Pressure needed to reach a target lattice parameter c for AlBN2 (Pmm2)

Sought here is the pressure that gives AlBN2 (Pmm2) a lattice parameter c of 9.978 Å within 0.001 Å. The values come from PET-OMat-S+D3(BJ) in UPET. Sampling is restricted to 0, 1, 2 and 4 GPa, with nothing in between.

The search begins at 2 GPa, with a result of 9.974 Å. Next is 1 GPa, chosen because pressure usually shortens the lattice parameters and the value so far is too low. It gives 9.978 Å. The target of 9.978 Å is met within the tolerance, and the search is complete after two runs.